Here we search 12 crystals of space group Pmn2_1 for a formation energy of -2.268 eV/atom within 0.070 eV/atom. We run PBEsol calculations in Quantum ESPRESSO 7.5, one candidate after the other.

From earlier calculations we already know the volume per atom of every candidate. These values are collected in the following table.

| candidate | volume per atom (Å³) |
|---|---|
| Li3VO4 | 10.49 |
| NiIrSiGe | 13.74 |
| Pd2SiGe | 15.20 |
| Ni2SiGe | 12.45 |
| NiIrSi2 | 13.12 |
| ZrNiGe2 | 15.78 |
| TiPtGe2 | 16.21 |
| NiPdSn2 | 17.68 |
| Pt2SiGe | 15.48 |
| Li2CdGeS4 | 20.82 |
| Al2PBr | 26.73 |
| InPt2As | 17.70 |

Earlier results for crystals of space group Pmn2_1 suggest a trend: a larger volume per atom usually comes with a higher formation energy. The choice of candidates follows this trend.

1. For NiPdSn2, our first candidate, the calculation gives -0.380 eV/atom.
2. Too high. We therefore choose Li3VO4, with a smaller volume per atom of 10.49 Å³, and obtain -2.423 eV/atom.
3. The linear estimate gives a volume per atom of about 11.04 Å³. The nearest candidate left is Ni2SiGe, whose volume per atom is 12.45 Å³, and its result is -0.463 eV/atom.

After three runs, the search ends without a match. The results so far, together with the rule that guided the search, place the wanted crystal at a volume per atom between 10.49 Å³ and 12.45 Å³, but none of the untried candidates falls in that range. The closest result was that of Li3VO4, at -2.423 eV/atom.